At which pressure does the lattice parameter a of NaAlSi (P4/nmm) come to 3.9815 Å, within 0.0050 Å? The question was answered with r2SCAN+rVV10 calculations carried out in VASP 6.6.1. Runs are available at 0, 2, 4 and 6 GPa and at no other settings, which means the setting in question can only be one of these.

The first run, at 0 GPa, gives 4.0920 Å. It is known that pressure usually shortens the lattice parameters. With the current value too high, this pointed the search toward 2 GPa, and the run there gave 4.0534 Å. A linear estimate from the last two results places the target near 5.7 GPa. The closest setting available is 6 GPa, where the value is 3.9829 Å. This lies within the tolerance, so the search ends here after three runs.